Which share of In replaced by Pb gives InFe (P6/mmm) a density of 7.366 g/cm³, within 0.200 g/cm³? Calculations with SOGGA11, carried out in VASP, settle this. The accessible settings are limited to 0, 16.7, 50, 83.3 and 100 %.

The search begins at 83.3 %, which yields 10.169 g/cm³.

This value is too high. One run does not show which way to move, so a second run is made at 100 %. It gives 10.630 g/cm³.

The last change took the value further from the target. The setting is moved to the other side, to 50 %. The result is 9.166 g/cm³.

The last change brought the value closer without reaching the target. A further step to 16.7 % gives 8.007 g/cm³.

The value moved toward the target but did not reach it. A run further along, at 0 %, gives 7.350 g/cm³.

This result is within the tolerance. No further run is needed.

The exact target of 7.366 g/cm³ would correspond to about 0.4 %, by interpolation between the runs.